This entry tracks a search for the thickness of a film with (11-20) faces that brings the mean nearest-neighbour distance of Ti2S2O (P-6m2) to 2.148 Å, within 0.001 Å, using PBEsol calculations in VASP 6.6.1. Calculations are available only at the following settings: 5, 6.7, 8.4 and 10 Å.

The first run, at 8.4 Å, gives 2.156 Å.
That is too high, and one run alone does not show which way to move, so a second run was made at 5 Å. It gives 2.136 Å.
With the target bracketed by 5 Å and 8.4 Å, the next setting is 6.7 Å, between them. The result is 2.148 Å.
The search is finished: the result lies within the tolerance, reached in three runs.